### Which biaxial strain in the (0001) plane gives Ta4CoRuMo2 (R-3m) the strain normal to the plane we want

I ran MACE-MPA-0 in MACE to find the biaxial strain in the (0001) plane at which Ta4CoRuMo2 (R-3m) reaches a strain normal to the plane of 1.110 %. The tolerance was 0.200 %. Any run would have to use one of -2, -1, +1 and +2 %.

Starting at +2 %, I got -1.853 %. The current value is too low. The relevant fact here is that a crystal that is stretched in a plane usually gets thinner across it. Following it, the next setting is +1 %. That run gives -0.956 %.

Drawing a straight line through the last two points puts the target near -1.3 %. The nearest setting I can use is -1 %. It gives 1.011 %. This one is within the tolerance. The search is finished.